# Volume per atom of HfPbO3 (cubic perovskite) as a function of pressure

The volume per atom of HfPbO3 (cubic perovskite) was to be brought to 13.88 Å³, within 0.02 Å³, by choice of the pressure. The runs used PBE in CP2K 2026.2. The set of settings was fixed in advance at 0, 2, 4 and 6 GPa, so runs could be made at these values only.

The search began at 0 GPa, which gave 14.22 Å³. The value so far was too high. Since pressure lowers the volume per atom, the next run used 2 GPa, which gave 14.05 Å³.

From the last two runs, a linear estimate pointed to about 4.0 GPa. At 4 GPa, the nearest setting available, the result was 13.89 Å³. This was close enough to 13.88 Å³, and the search was closed after three runs.